The question addressed is which biaxial strain in the (111) plane brings the minimum direct gap of ZnS (zinc blende) to 2.393 eV, within 0.006 eV. Answers are obtained from LDA calculations carried out in SIESTA 5.4.2. Within this study, a crystal can be evaluated at -0.5, 0, +0.5 and +1 % only.

A first calculation is made at 0 % and returns 2.373 eV. As the result falls short of the target and its dependence on the setting is not yet known, a second point is taken at +1 %, which gives 2.230 eV.

This step went in the wrong direction, so the search turns to -0.5 %, on the opposite side. The result is 2.389 eV. The result lies within the tolerance, so the search is concluded.